Which of 10 crystals of three elements has a band gap of 3.35 eV, within 0.10 eV? The band gap is calculated with HSE06+D3(BJ) in VASP, one candidate at a time. Before these calculations, the structures were relaxed using r2SCAN+D3(BJ). Already available for all candidates is the mean atomic mass:

| candidate | structure | mean atomic mass (u) |
|---|---|---|
| SnSeO | P3m1 | 71.2 |
| GaSeBr7 | Pc | 78.7 |
| TaPtSe4 | P-3m1 | 115.3 |
| AlIn7Te8 | Cm | 115.7 |
| AlInSe2 | Cm | 74.9 |
| ZrTiTe4 | P2/m | 108.2 |
| ZrMo2O8 | C2/m | 37.4 |
| CuGeO3 | Pmma | 36.8 |
| V3SnSe8 | P-3m1 | 75.3 |
| ZrSeS | P2/m | 67.4 |

The choice is guided by earlier results for crystals of three elements: a higher mean atomic mass mostly means a smaller band gap.

1. V3SnSe8 comes first and yields 0.00 eV.
2. Too low. Next is CuGeO3, whose mean atomic mass is lower (36.8 u). Result: 3.34 eV.

This matches 3.35 eV within the tolerance, so this crystal is the one looked for.